# A target formation energy among crystals that contain cobalt

Which of 9 crystals that contain cobalt has a formation energy of -1.1320 eV/atom, within 0.0400 eV/atom? We calculate the formation energy for one candidate at a time, with PBEsol in GPAW. The table gives the known mean atomic mass of each candidate.

| candidate | mean atomic mass (u) |
|---|---|
| TiTaAl3Co (Amm2) | 61 |
| MgCo2O3 (Cmc2_1) | 32 |
| Al2Co (P4/mmm) | 38 |
| Fe4CoCuO8 (F-43m) | 34 |
| CoNiRu2 (Pmm2) | 80 |
| Co3Mo (P6_3/mmc) | 68 |
| NbCo2SbS2 (Pmn2_1) | 66 |
| AlCoNiPt (Pmmm) | 85 |
| Ta3Co2Mo (Fmm2) | 126 |

The choice follows a trend from earlier results for crystals that contain cobalt: a higher mean atomic mass mostly comes with a higher formation energy.

First we calculate Al2Co. We get -0.4201 eV/atom.

This is too high. So we pick a crystal with a lower mean atomic mass: MgCo2O3, with 32 u. It gives -1.2688 eV/atom.

A straight line through the last two results puts the target at a mean atomic mass of about 33 u. Fe4CoCuO8 comes nearest among those left, with 34 u. It gives -1.1164 eV/atom.

So this crystal is the one we want. The search ends.